At which strain along [0001] under uniaxial stress does the volume per atom of AlInCu2O4 (P-6m2) reach 12.224 Å³, within 0.008 Å³? We answered this with calculations using PET-OMat-S in UPET. Calculations are available only at -1, 0, +1 and +2 %, so the answer is limited to these settings.

The first run, at 0 %, gives 12.166 Å³. It is known that stretching a crystal usually gives it more volume. As the value so far is too low, the search turned to +1 %, where the result was 12.202 Å³.

A straight line through the last two runs reaches the target at about +1.6 %. The nearest available setting is +2 %, which gives 12.243 Å³. No setting meets the tolerance. The target of 12.224 Å³ lies between the results at the neighbouring settings +1 % and +2 %, but neither is close enough. The nearest is +2 %, with 12.243 Å³, and a straight line between the two results reaches the target at about +1.5 %.